## Target volume per atom of RuO2 (rutile) and the corresponding biaxial strain in the (110) plane

We require the biaxial strain in the (110) plane that brings the volume per atom of RuO2 (rutile) to 10.29 Å³ (tolerance 0.01 Å³). Runs were made with Quantum ESPRESSO 7.5 at the PBEsol level. For this study, calculations are possible at -0.5, 0, +0.5 and +1 % and at no other setting.

The initial run was made at −0.5 % and gave 10.22 Å³. It is known that stretching a crystal usually gives it more volume. As the present value is too low, the next run uses +0.5 %, which returns 10.37 Å³.

Drawing a straight line through the two most recent results puts the target near −0.03 %. At 0 %, the closest available setting, the result is 10.29 Å³. This meets the target of 10.29 Å³ within tolerance. The search is complete after three runs.

For reference, all runs are tabulated below in chronological order.

\begin{tabular}{lr}
\hline
strain (\%) & volume per atom (Å³) \\
\hline
-0.5 & 10.22 \\
0.5 & 10.37 \\
0 & 10.29 \\
\hline
\end{tabular}